### Which of the crystals that contain aluminium has the density we need

We are looking among 8 crystals that contain aluminium for one with a density of 5.8 g/cm³, to within 0.1 g/cm³. Each candidate is calculated separately with MACE-MPA-0 in MACE 0.3.16. Below is the mean atomic mass of each candidate, known before the search starts.

<table>
<tr><th>candidate</th><th>mean atomic mass (u)</th></tr>
<tr><td>K2NaAlAs2 (Ibam)</td><td>46</td></tr>
<tr><td>Al3Cu (C2/m)</td><td>36</td></tr>
<tr><td>ZrAlNi2 (P6_3/mmc)</td><td>59</td></tr>
<tr><td>TaAl10W (P312)</td><td>53</td></tr>
<tr><td>InAlN2 (P3m1)</td><td>42</td></tr>
<tr><td>Ta3Al (P6_3/mmc)</td><td>142</td></tr>
<tr><td>Al5W (P6_322)</td><td>53</td></tr>
<tr><td>ScAl2GaO6 (Pm)</td><td>26</td></tr>
</table>

To pick candidates we lean on earlier results for crystals that contain aluminium: those with a higher mean atomic mass mostly have a higher density.

The first candidate is K2NaAlAs2. Its density comes out as 2.8 g/cm³. To bring the value up we choose a higher mean atomic mass: ZrAlNi2 has 59 u and gives 6.7 g/cm³. The result is above the target. We move to a lower mean atomic mass and pick TaAl10W (53 u), which gives 5.7 g/cm³. That is close enough to 5.8 g/cm³, and this crystal is the one we were after.